### Matching a longitudinal speed of sound within crystals that contain cadmium

Target: a longitudinal speed of sound of 2.93 km/s ± 0.07 km/s, among 12 crystals that contain cadmium. Each longitudinal speed of sound is calculated individually with PBEsol in VASP 6.6.1. For each candidate, the mean nearest-neighbour distance is already known from previous calculations:

```
candidate	structure	mean nearest-neighbour distance (Å)
CdSe	rock salt	2.82
BeCdSeS	Pmm2	2.27
GaInCdSe4	I-4	2.48
MgCd3Te2S2	R3m	2.59
Cd4Te2SeS	P-42m	2.63
CdHg2Te2Se	P3m1	2.73
KCdAs	P4/nmm	2.99
MgZnCd2S4	R3m	2.42
MgZn2CdSe2S2	P2	2.41
Cd3HgS4	P-43m	2.53
MgCdSi2P4	I-4	2.32
MgZn2CdS4	Pm	2.36
```

Among crystals that contain cadmium, a larger mean nearest-neighbour distance has mostly gone with a lower longitudinal speed of sound in earlier results. The search uses this to pick candidates.

1. For GaInCdSe4, the first candidate, the calculated longitudinal speed of sound is 3.26 km/s.
2. That is too high, so a crystal with a larger mean nearest-neighbour distance comes next: Cd3HgS4, with a mean nearest-neighbour distance of 2.53 Å. It gives 3.90 km/s.
3. This runs against the rule of thumb. The result for Cd3HgS4 lies further from the target, so the mean nearest-neighbour distance does not tell the whole story. Since the value is too high, we choose CdHg2Te2Se, whose mean nearest-neighbour distance is larger at 2.73 Å. The result is 2.94 km/s.

CdHg2Te2Se meets the target of 2.93 km/s with 2.94 km/s, after three runs.